We search 10 crystals of space group P4mm for a band gap of 0.296 eV, within 0.040 eV. Each candidate is calculated in turn with PBEsol in FLEUR. A separate relaxation with r2SCAN gave the crystal structures used here.

Each candidate is listed below with its known mean atomic mass.

| candidate | mean atomic mass (u) |
|---|---|
| K2Mg2SbP | 46.59 |
| TiTaCoRu | 97.20 |
| Rb2Mg2SbP | 62.05 |
| TiCuRuW | 99.08 |
| InAg | 111.34 |
| Cs2Mg2SbP | 77.86 |
| Na2Mg2SbP | 41.22 |
| LaAg2BiSe2O2 | 94.20 |
| Ni2Pt2SiGe | 101.38 |
| Sc2GaInN4 | 41.31 |

In earlier results for crystals of space group P4mm, the mean atomic mass and the band gap mostly move in opposite directions. A higher mean atomic mass thus points to a smaller band gap. This guides the choice.

1. For K2Mg2SbP, the first candidate, the band gap is 1.111 eV.
2. This lies above the target. We therefore try LaAg2BiSe2O2, whose mean atomic mass is higher, at 94.20 u. Its result is 0.310 eV.

The crystal matches the target within the tolerance. The search ends.